For V (bcc), the mean nearest-neighbour distance should be 2.712 Å, within 0.010 Å. Which share of V replaced by Ta gives this? PBEsol calculations in VASP 6.6.1 are used to find out. Runs are possible only at 0, 25, 50, 75 and 100 %.

The calculation at 25 % comes first. It gives 2.642 Å. The result is too low. To find which way to go, the next run is at 75 %. It gives 2.782 Å. The last two runs give a straight line. It reaches the target at about 50 %. We run at 50 %, the nearest setting, and get 2.712 Å. The result is close enough to 2.712 Å. The search ends after three runs.